### Matching a target volume per atom within a set of crystals of three elements

The question is which of 14 crystals of three elements has a volume per atom of 9.31 Å³, within 0.70 Å³. The volume per atom is calculated for one candidate at a time with r2SCAN-L in VASP. For each candidate, the known mean atomic mass is given in the following table.

\begin{tabular}{lr}
\hline
candidate & mean atomic mass (u) \\
\hline
MgCuO2 (P4/mmm) & 29.96 \\
Y3Mg2Sn (P-3m1) & 72.34 \\
HfV3Co4 (Im-3m) & 70.88 \\
YGaN2 (R-3m) & 46.66 \\
Ti2SiN (P6\_3/mmc) & 34.46 \\
BaMoO3 (cubic perovskite) & 56.26 \\
FeNiPt2 (P4/mmm) & 126.17 \\
Nb2AlN (P6\_3/mmc) & 56.70 \\
BaAsH (R3m) & 71.09 \\
CaZrF6 (Fm-3m) & 30.66 \\
Zr3TaC4 (Pm-3m) & 62.83 \\
Mo2SiGe (Cmmm) & 73.15 \\
MgMoN2 (P6\_3/mmc) & 37.07 \\
Ru4SiGe (P4/mmm) & 84.17 \\
\hline
\end{tabular}

In crystals of three elements, the mean atomic mass and volume per atom have tended to move together in earlier results: a higher mean atomic mass mostly means a larger volume per atom. That guides the search.

The first candidate is Nb2AlN, with a volume per atom of 13.95 Å³.

Since the result is too high, I moved to a crystal with a lower mean atomic mass, namely Ti2SiN (34.46 u), which gives 12.28 Å³.

This is too high. Going to a lower mean atomic mass leads to MgCuO2, at 29.96 u, which gives 9.28 Å³.

So this is the one, and the search ends after three runs.